Finding the pressure at which ScNi (CsCl type) reaches a chosen lattice parameter a

For ScNi (CsCl type), the question is what pressure gives a lattice parameter a of 3.106 Å, within 0.004 Å. Runs at different settings were calculated in VASP with r2SCAN+rVV10. Only a fixed set of settings is available for the runs, namely 0, 4, 8 and 12 GPa.

At 0 GPa, the first calculation gives 3.141 Å. Because pressure usually shortens the lattice parameters, and the value at this point is too high, it makes sense to move to 8 GPa. This run gave 3.080 Å. A straight line through the last two runs reaches the target at about 4.6 GPa. The nearest setting available is 4 GPa, which gives 3.108 Å. With this value inside the tolerance, the search is finished.